Search over biaxial strain in the (001) plane for a wanted mean nearest-neighbour distance of Co2Ni2Si3Ge (Pm)

It was to be found at which biaxial strain in the (001) plane the mean nearest-neighbour distance of Co2Ni2Si3Ge (Pm) comes to 2.2902 Å, within 0.0005 Å. For this, calculations were run with PBE in GPAW 26.7.0. No runs can be made at settings other than -1.5, -1, -0.5 and 0 %.

A value of 2.2965 Å was obtained from the first run, at 0 %.

So far the value is too high. The next setting, -0.5 %, was picked on the side indicated by the fact that stretching a crystal usually moves its atoms apart, and it gave 2.2935 Å.

A linear estimate from the last two runs puts the target at about -1.05 %, so the nearest setting available, -1 %, was used next. It gave 2.2904 Å.

This lies within the tolerance, and the search was stopped after three runs.